Which of the crystals of space group P4mm has the wanted density?

Among 15 crystals of space group P4mm, the one with a density of 11.1 g/cm³ is to be found, to within 0.2 g/cm³. The candidates are calculated one at a time in UPET with PET-OMat-S. The following table lists the mean atomic mass of each candidate, which is already known.

| candidate | mean atomic mass (u) |
|---|---|
| Co2Pd2PtSi5 | 66.62 |
| MnFeNiPd | 68.97 |
| PtRuSiGe | 99.22 |
| Ru4SbP | 92.84 |
| TaAlRhRu | 102.98 |
| NaLiAg2Se2 | 67.27 |
| NiPtSi2 | 77.49 |
| Cd3CoCu3Ag | 86.83 |
| NiPtGe2 | 99.76 |
| Fe6Co6NiPt | 67.32 |
| NbGaRhRu | 91.65 |
| NbCrW2As2 | 110.40 |
| MnFe4Co2Ni3 | 57.23 |
| AlGaInN3 | 42.26 |
| Ag2PtIr3 | 164.58 |

Among crystals of space group P4mm, a higher mean atomic mass has mostly been found together with a higher density in earlier results. The search is guided by this rule. To begin with, the density of Fe6Co6NiPt is calculated. It is 9.5 g/cm³. This result is too low, so a crystal with a higher mean atomic mass is chosen next: Cd3CoCu3Ag, whose mean atomic mass is 86.83 u. It gives 9.2 g/cm³. For Cd3CoCu3Ag, the result moved away from the target rather than towards it. It can be seen that mean atomic mass is not the only thing that matters. The search is therefore carried on. A higher mean atomic mass should bring the value up, so NbCrW2As2 is chosen, with 110.40 u. Its result is 11.6 g/cm³. From the last two results, a straight line suggests a mean atomic mass of about 105.49 u. The candidate closest to this is TaAlRhRu, with 102.98 u, and a value of 11.5 g/cm³ is found. A lower mean atomic mass should bring the value down, so PtRuSiGe is chosen, with 99.22 u. Its result is 11.1 g/cm³. This crystal is therefore the one that was looked for, and the search is complete.